This page records a search among 11 crystals that contain lithium for a maximum zone-centre phonon frequency without LO shift of 384.2 cm⁻¹, within 20.0 cm⁻¹. Each candidate is calculated in turn with PET-OMat-S in UPET. For reference, mean nearest-neighbour distance is listed below for all candidates, taken from calculations made earlier.

| candidate | mean nearest-neighbour distance (Å) |
|---|---|
| BaCaLi2Bi2 (P-3m1) | 3.09 |
| KLiBr3 (R-3c) | 2.85 |
| LiAgB2C2 (P-3m1) | 1.92 |
| NaLiS2 (P3m1) | 2.46 |
| NaLiS2 (P6_3/mmc) | 2.45 |
| Li2InNi (F-43m) | 2.68 |
| Li2V3MnO8 (R3m) | 1.97 |
| Li4InAgGe2 (R-3m) | 2.70 |
| Li3SbTe4 (Pm-3m) | 2.99 |
| CaLiAlAs2 (Pmmm) | 2.68 |
| NaLiCl2 (P4/mmm) | 2.73 |

For crystals that contain lithium, earlier results indicate that the maximum zone-centre phonon frequency without LO shift is mostly lower when the mean nearest-neighbour distance is larger. This trend was applied when selecting candidates. LiAgB2C2 is calculated first, and its maximum zone-centre phonon frequency without LO shift comes out as 1081.0 cm⁻¹. Too high a value is found, so the search moves to a larger mean nearest-neighbour distance. For Li3SbTe4, with 2.99 Å, 265.5 cm⁻¹ is obtained. Fitting a straight line to the last two results gives a mean nearest-neighbour distance of about 2.83 Å. So KLiBr3 is next, at 2.85 Å. Its result is 212.7 cm⁻¹. The result for KLiBr3 moved away from the target, against the rule of thumb, so the mean nearest-neighbour distance is not all that counts. The search is continued. With the result below the target, Li2InNi is calculated next, as its mean nearest-neighbour distance of 2.68 Å is smaller. This yields 402.8 cm⁻¹. With this, the sought crystal is found, and no further candidates were calculated.